Among 12 crystals that contain arsenic, we want one with a band gap of 1.35 eV, accepting a deviation of up to 0.06 eV. The candidates are run one by one with r2SCAN in GPAW. We did not relax the structures with the same method. They had been relaxed with rev-vdW-DF2 before these calculations. The mean atomic mass is already known for each candidate and is listed in the table below.

```
candidate           mean atomic mass (u)
B6AsN5 (P-62m)                      17.5
AsP (Cmc2_1)                        52.9
Ga2AsBr (R3m)                       73.6
WAsBr (P-6m2)                      112.9
Al2B2AsN3 (Pmm2)                    24.1
Sn2AsF (Pmn2_1)                     82.8
NbCrAs2Cl2 (P-6m2)                  60.9
BAs (P-6m2)                         42.9
GaB3AsN3 (Cm)                       27.4
Ge2As2Te5 (P3m1)                   103.7
AlB3As2N2 (Pmm2)                    29.7
Ge2Sn2AsS2Cl (Pm)                   69.6
```

We let earlier results guide the search. For crystals that contain arsenic, those with a higher mean atomic mass have mostly shown a smaller band gap. We started with Ge2Sn2AsS2Cl, which gives 0.45 eV. This falls short of the target. A candidate with a lower mean atomic mass is needed, and Al2B2AsN3, with a mean atomic mass of 24.1 u, gives 1.38 eV. The result lies close enough to 1.35 eV, which makes this crystal the one we wanted. The search ended after two runs.